At which share of O replaced by N does the maximum gap near the Fermi level of SnSiO4 (Cmmm) reach 1.883 eV, within 0.060 eV? Calculations with r2SCAN in VASP answer this. Calculations are available only at the following settings: 0, 3.12, 6.25 and 12.5 %.

The search begins at 3.12 %, where the result is 2.245 eV.
The result is too high, but one run says nothing about the direction. A second run at 12.5 % gives 1.902 eV.
The search therefore ends after two runs, since the result is within the tolerance.